## Setting the volume per atom of Al2Ru (I4/mmm) through the pressure

Which pressure brings the volume per atom of Al2Ru (I4/mmm) to 12.993 Å³? We accept anything within 0.060 Å³. To find out, we run PBEsol in VASP 6.6.1. There are runs at 0, 5, 10, 15 and 20 GPa. Those are the only settings we can use.

First try: 0 GPa. That gives 13.679 Å³. The value came out too high. What we know is that pressure lowers the volume per atom. So 5 GPa is the sensible next step. It gives 13.323 Å³.

Use the last two points for a linear estimate. That gives about 9.6 GPa. The available setting nearest to it is 10 GPa, with 13.011 Å³. That result falls inside the tolerance. The search ends here, with three runs in total.